At which biaxial strain in the (110) plane does FeCo6Pt (P4/mmm) have a maximum atomic spin moment of 2.544 μB? Tolerance 0.004 μB. Runs use PBEsol in VASP 6.6.1. We can compute at -1.5, -0.75, 0, +0.75 and +1.5 % and at no other settings.

First run at 0 %: 2.526 μB. Too low. Probe at -0.75 % to find the direction. It gives 2.505 μB. By a straight line through the last two points, the target lies at about +0.64 %. The run at +0.75 %, the closest setting available, gives 2.544 μB. The result is within the tolerance. The search is finished after three runs.

Table of runs, in order:

| strain (%) | max. spin moment of an atom (μB) |
|---|---|
| 0 | 2.526 |
| -0.75 | 2.505 |
| 0.75 | 2.544 |